This search concerns HfPdSi (Pnma): which thickness of a film with (001) faces gives a mean nearest-neighbour distance of 2.5705 Å, within 0.0009 Å? Each run is a PET-OMat-S calculation in UPET 0.3.1. We can only run the calculations at 3.8, 7.6, 11.4 and 15.2 Å.

The first run, at 3.8 Å, gives 2.5122 Å. The value from the first run, made at the extreme setting, is too low. With only one direction left, we take 7.6 Å next. The result is 2.5627 Å. The last step went the right way but not far enough, so we go further, to 11.4 Å. It gives 2.5683 Å. Right direction, but still short. Going on to 15.2 Å gives 2.5705 Å. That result is close enough to the target of 2.5705 Å, and we stop after four runs.